Finding the pressure that gives Al3InN4 (P3m1) a set lattice parameter a

Which pressure gives Al3InN4 (P3m1) a lattice parameter a of 3.1843 Å, within 0.0020 Å? Runs with PBEsol in the unnamed code settle it. Only 0, 2, 4, 6 and 8 GPa are available as settings for the runs.

A first calculation at 0 GPa yields 3.2070 Å. So far the result is too high, and pressure usually shortens the lattice parameters. The search therefore moves to 4 GPa and obtains 3.1835 Å. That meets the target 3.1843 Å within the tolerance. Search complete after two runs.